**Which biaxial strain in the (0001) plane gives the wanted mean nearest-neighbour distance for NiCl2 (R-3m)**

The mean nearest-neighbour distance of NiCl2 (R-3m) should come to 2.3707 Å, within 0.0020 Å. The question is which biaxial strain in the (0001) plane achieves this. Runs with PBE+D3(BJ) in GPAW 26.7.0 are used to find out. The search is limited to -4.5, -3, -1.5 and 0 %. Runs cannot be made at any other setting.

A first calculation at 0 % gives 2.3844 Å. The value so far is too high. It is known that stretching a crystal usually moves its atoms apart. The next setting is therefore -3 %. It gives 2.3597 Å. The last two runs define a straight line. It meets the target near -1.7 %. The run is made at -1.5 %, the nearest setting, and gives 2.3716 Å. This lies within the tolerance. The search took three runs.